## Search for a target electron affinity among films that contain silicon

The search seeks, among 8 films that contain silicon, one with an electron affinity of 3.0 eV to within 0.1 eV, calculating each candidate in turn with PBE in VASP. Structural relaxation preceded the calculations and was done with r2SCAN.

Earlier calculations give the following band gaps for the candidates.

| candidate | crystal structure | film | band gap (eV) |
|---|---|---|---|
| SiO2(110) | C222_1 | 4.3 Å | 5.630 |
| SiGe2(100) | C2/m | 5.9 Å, H-capped | 1.494 |
| LaTaSiGeO8(100) | I-4m2 | 6.9 Å | 2.989 |
| SiSn(10-10) | wurtzite | 11.0 Å, H-capped | 0.833 |
| Si2Ge2F(0001) | – | 13 Å, H-capped, F at the surface | 0.538 |
| Si5Ge(100) | Imm2 | 3.9 Å, H-capped | 2.090 |
| Si2Ge3Sn(100) | I-4m2 | 8.1 Å, H-capped | 0.844 |
| SiGe5(100) | I-4m2 | 8.0 Å, H-capped | 1.180 |

The choice is guided by earlier results for films that contain silicon, in which the electron affinity is mostly smaller where the band gap is larger.

For Si2Ge3Sn(100), the first candidate, the electron affinity comes out as 3.5 eV. To lower the result, SiGe2(100), with a larger band gap of 1.494 eV, is calculated next: 3.0 eV. This crystal meets the criterion, and the search concludes after two runs.